Which of the crystals that contain sodium meets the elastic constant C13 target

Goal: find which of 11 crystals that contain sodium has an elastic constant C13 of 17.26 GPa, within 0.80 GPa. The elastic constant C13 is calculated for one candidate at a time with r2SCAN in GPAW 26.7.0.

From earlier calculations, formation energy for each candidate is as follows.

```
candidate           formation energy (eV/atom)
NaPb (P4/mmm)                          -0.2297
Na2CdSiS4 (I-42m)                      -1.0495
NaCuSe (P4/nmm)                        -0.7216
NaAgSe (P4/nmm)                        -0.6544
NaCuAs (P6_3/mmc)                      -0.2894
Na3Sb (P6_3/mmc)                       -0.5709
NaAlCd2Te4 (I-42m)                     -0.6850
NaMg2AlSe4 (I-42m)                     -1.3337
NaGaSe2 (I-42d)                        -1.0175
NaAlTe2 (I-42d)                        -0.8373
NaCuS (P4/nmm)                         -0.7761
```

Earlier results for crystals that contain sodium show that those with a higher formation energy mostly have a lower elastic constant C13. This guides the choice.

The first candidate is NaGaSe2. Its elastic constant C13 comes out as 27.93 GPa. The value lies above the target. A higher formation energy is called for, and NaAlCd2Te4, at -0.6850 eV/atom, gives 30.09 GPa. For NaAlCd2Te4 the value moved away from the target, against the rule of thumb. The formation energy alone does not decide, and the search continues. Since the value is too high, NaCuAs is tried next for its higher formation energy of -0.2894 eV/atom. It gives 17.63 GPa. The search ends here, with this crystal as the answer.